## Crystals that contain nitrogen with a given effective electron mass

Among 12 crystals that contain nitrogen, one with an effective electron mass of 0.28 mₑ within 0.02 mₑ is sought. r2SCAN calculations in VASP treat one candidate at a time. The following values of minimum direct gap come from earlier calculations on the candidates.

```
candidate           minimum direct gap (eV)
Al4B3As6N (R3m)                         0.3
CuCNO (P6_3mc)                          1.7
B2PN (R3m)                              1.6
TaNb5N6 (Cm)                            0.9
AlBN2 (Cm)                              3.3
Al2BN3 (P6_3mc)                         5.1
Hf3Si3N8 (P-6)                          2.8
YSc2In2N5 (R-3m)                        1.6
B3AsPN (P3m1)                           0.4
LuZrNO2 (Pmma)                          1.7
CaMgHN (I-4m2)                          2.3
Sc3Si2N3O4 (I-4m2)                      2.6
```

Within crystals that contain nitrogen, earlier data link a larger minimum direct gap with a larger effective electron mass in most cases. This guides the choice, and the rule is not applied beyond crystals that contain nitrogen. Starting with Sc3Si2N3O4, the calculated effective electron mass is 0.72 mₑ. Too high: the search moves to a smaller minimum direct gap, choosing Al4B3As6N (0.3 eV). The result is 0.24 mₑ. Linear estimate: a minimum direct gap of about 0.5 eV. The nearest remaining candidate, B3AsPN (0.4 eV), gives 0.29 mₑ. The result for B3AsPN, 0.29 mₑ, meets the target.